In this example we search 10 crystals of space group Cm for one with a maximum atomic spin moment of 1.2 μB, within 0.1 μB. Each candidate's maximum atomic spin moment is calculated in turn with PBE in the unnamed code. Earlier calculations give the volume per atom for every candidate, as shown here.

| candidate | volume per atom (Å³) |
|---|---|
| TiVO4 | 11.8 |
| Co5Ru3Si8 | 12.5 |
| CoNiCuRh | 12.2 |
| FeNiPt | 13.0 |
| Ti2Nb3VN6 | 10.1 |
| V3MoO8 | 12.0 |
| Mn2PI | 21.5 |
| Al3FeCo | 12.8 |
| MnZn5O6 | 12.5 |
| Mn2PBr | 19.9 |

A helpful pattern from earlier results on crystals of space group Cm is that a larger volume per atom usually comes with a larger maximum atomic spin moment. We follow it when choosing. Our first calculation is for Al3FeCo, and it gives 1.5 μB. The result is above the target, so the next candidate should have a smaller volume per atom. We choose V3MoO8, with 12.0 Å³, and get 1.2 μB. This lies within the tolerance, so we have found our crystal after two runs.